### Finding the biaxial strain in the (100) plane that gives AuRuGe2 (Pmn2_1) a chosen strain normal to the plane

The question is at which biaxial strain in the (100) plane the strain normal to the plane of AuRuGe2 (Pmn2_1) reaches -1.7 %, within 0.3 %. Calculations with PBEsol in SIESTA 5.4.2 are used to answer it. The accessible settings are limited to -2, -1, +1 and +2 %.

Starting at +2 %, the calculation returns -3.7 %.

So far the value is too low. The relevant fact is that a crystal that is stretched in a plane usually gets thinner across it. Accordingly, +1 % is tried next. Its result is -1.8 %.

This lies within the tolerance of the target, and the search ends.